Finding the strain along [100] under uniaxial stress that gives Ir2RuWO8 (Cmm2) the wanted volume per atom

At what strain along [100] under uniaxial stress does Ir2RuWO8 (Cmm2) reach a volume per atom of 10.620 Å³, within 0.008 Å³? To find out, I run calculations with LDA in SIESTA. For reference, the settings that can be run are 0, +1, +2 and +3 %. Values in between cannot be computed directly.

At 0 % the result is 10.479 Å³. So far the result is too low. It is known that stretching a crystal usually gives it more volume. That points to +1 % as the next setting, and it gives 10.551 Å³.

A linear estimate from the last two points puts the target near +2.0 %. I run at +2 %, the closest setting, and get 10.602 Å³. The direction was right, the step too short. At +3 % the value is 10.640 Å³. Result: no suitable setting. +2 % and +3 % are adjacent, and the target of 10.620 Å³ falls between their values, though neither is within the tolerance. Of the two, +2 % is closer, giving 10.602 Å³. Linear interpolation suggests the target would be met at about +2.5 %.

The table below lists all runs described above, in the order in which they were made.

```
strain (%)  volume per atom (Å³)
0                         10.479
1                         10.551
2                         10.602
3                         10.640
```